This study searches for the biaxial strain in the (001) plane that brings the in-plane stress of ZrPt3Si2Ge2 (Pm) to 2.6 GPa, to within 0.3 GPa, using r2SCAN calculations in VASP. Only the settings -2, -1, +1 and +2 % were available for the runs.

At -1 %, the first calculation gives a value of -1.4 GPa. At this point the result is too low. It is known that more stretching needs more tensile stress. This points the search toward +1 %, where the value is 1.3 GPa.

From the last two runs, a linear estimate puts the target at about +2.0 %. The closest setting available is +2 %, and there the result is 2.6 GPa. That value is close enough to the target of 2.6 GPa, and no further runs are needed.